For Cu2HgSiS4 (I-42m), we seek the share of S replaced by Se that brings the lattice parameter a to 5.636 Å, allowing a deviation of 0.010 Å. The values come from unnamed-code calculations with PBEsol. Calculations are available at 0, 25, 50, 75 and 100 % and at no other settings.

We begin at 100 %, where the calculation yields 5.709 Å. Too high a value from the first run, made at the end of the available range, leaves only one direction open. The next run therefore uses 75 % and gives 5.633 Å. The target of 5.636 Å is thereby met within the tolerance, after two runs in all.